Finding a match for a given surface energy in films that contain yttrium

There are 13 films that contain yttrium. We need one with a surface energy of 1.40 J/m² within 0.06 J/m². Each candidate is run separately with PET-OMat-S in UPET. Mean nearest-neighbour distance for each candidate, known from earlier calculations:

| candidate | crystal structure | film | mean nearest-neighbour distance (Å) |
|---|---|---|---|
| YNi2B2C(100) | I4/mmm | 5.3 Å | 1.8297 |
| YOF(100) | P4/nmm | 5.7 Å | 2.2460 |
| GdYN2(110) | P4/mmm | 4.9 Å | 2.2547 |
| YMn2GeC(100) | Cmcm | 5.6 Å | 2.0837 |
| YTaC2(11-20) | R-3m | 6.5 Å | 2.1453 |
| YSb(001) | rock salt | 9.2 Å | 3.0558 |
| YCo2B2(101) | I4/mmm | 10.0 Å | 2.1262 |
| YFeNiSi2(100) | I-4m2 | 5.8 Å | 2.3922 |
| YNbSN2(11-20) | P-6m2 | 7.3 Å | 2.1520 |
| YVO4(101) | I4_1/a | 13.7 Å | 1.8348 |
| NaYInAg(110) | P4mm | 5.1 Å | 3.0170 |
| Y2Sc3AlN6(010) | C2/m | 14.6 Å | 2.1632 |
| YAlGe(010) | Cmcm | 5.2 Å | 2.8651 |

In earlier results for films that contain yttrium, mean nearest-neighbour distance and surface energy mostly move in opposite directions. A larger mean nearest-neighbour distance points to a lower surface energy. The next candidate is picked on that basis. Start: Y2Sc3AlN6(010), with a surface energy of 2.08 J/m². The result is above target. We move to a larger mean nearest-neighbour distance and pick YFeNiSi2(100) (2.3922 Å). Result: 1.89 J/m². By a straight line through the last two results, the target lies near 2.9828 Å in mean nearest-neighbour distance. NaYInAg(110) is closest at 3.0170 Å. It gives 0.54 J/m². The value falls short. A crystal with a smaller mean nearest-neighbour distance should help. YAlGe(010), at 2.8651 Å, gives 1.12 J/m². Summary after four runs: the wanted crystal should have a mean nearest-neighbour distance from 2.3922 Å to 2.8651 Å. This estimate comes from the results and the search rule. No remaining candidate fits the interval. The best result was 1.12 J/m², for YAlGe(010).